# Determination of the biaxial strain in the (10-10) plane that gives InCuO2 (R-3m) the required in-plane stress

The aim is to find the biaxial strain in the (10-10) plane at which the in-plane stress of InCuO2 (R-3m) reaches −4.39 GPa, within 0.40 GPa. This is determined by calculations with PET-MAD-S 1.6 in UPET. Calculations are available only at the following settings: -1.6, -0.8, +0.8 and +1.6 %.

The first run, at +0.8 %, gives 2.07 GPa. The present value is too high. As more stretching needs more tensile stress, the appropriate next setting is −0.8 %. The calculation at this setting gives −2.19 GPa. Fitting a straight line to the two most recent runs gives an estimate of about −1.63 %. The nearest setting that can be used is −1.6 %, where the result is −4.48 GPa. The result matches the target within the tolerance, and the workflow stops after three runs.

The table below lists each of the runs described above in the sequence in which they were carried out.

```
strain (%)  in-plane stress (GPa)
0.8                          2.07
−0.8                        −2.19
−1.6                        −4.48
```